The target is an effective electron mass of 0.174 mₑ, with a tolerance of 0.030 mₑ. We compute candidates from 12 crystals that contain sulfur one after the other, using SCAN in GPAW. We take the crystal structures as relaxed with PBE and do not relax them again.

The following table gives the band gap of the candidates, as obtained in earlier calculations.

| candidate | band gap (eV) |
|---|---|
| ZnS (zinc blende) | 2.5 |
| GaIn3S6 (R3) | 0.6 |
| Cd3SnSe2S2 (P3m1) | 1.1 |
| ZnIn4HgS8 (F-43m) | 1.1 |
| Na2LiS3 (Amm2) | 1.0 |
| ZnIn2S4 (spinel) | 1.6 |
| In2HgS4 (spinel) | 0.7 |
| Al3GaS6 (R3) | 2.2 |
| MgHg3S4 (Amm2) | 0.4 |
| BeCd3Se2S2 (P3m1) | 1.4 |
| AgHgAsS3 (Cc) | 1.4 |
| SrAgAsS3 (Cc) | 2.2 |

Earlier results indicate that, among crystals that contain sulfur, the effective electron mass is mostly larger when the band gap is larger. We let this guide the search.

We start with ZnIn4HgS8. The calculation gives 0.103 mₑ.

This is too low, so we take a crystal with a larger band gap next: BeCd3Se2S2, whose band gap is 1.4 eV. It gives 0.156 mₑ.

This crystal is the one the search looks for, and the search ends after two runs.